The lattice parameter b of NaAuTe4 (P2/c) and the pressure needed to hit the target

To see where the lattice parameter b of NaAuTe4 (P2/c) comes to 4.45 Å within 0.03 Å, I varied the pressure and calculated each case with r2SCAN in VASP. Any run I do has to be at one of 0, 2, 4 and 8 GPa, as no other settings are possible.

I began with 0 GPa, which gave 4.78 Å. The last result was too high, and since pressure usually shortens the lattice parameters, 4 GPa was the sensible next setting. That run gave 4.39 Å. With 0 GPa and 4 GPa on either side of the target, the next run was at 2 GPa. It gave 4.53 Å. I ended without a setting that works. 2 GPa and 4 GPa are adjacent settings whose results bracket 4.45 Å, yet both miss the tolerance. 4 GPa comes closest at 4.39 Å, and interpolating linearly puts the target near 3.1 GPa.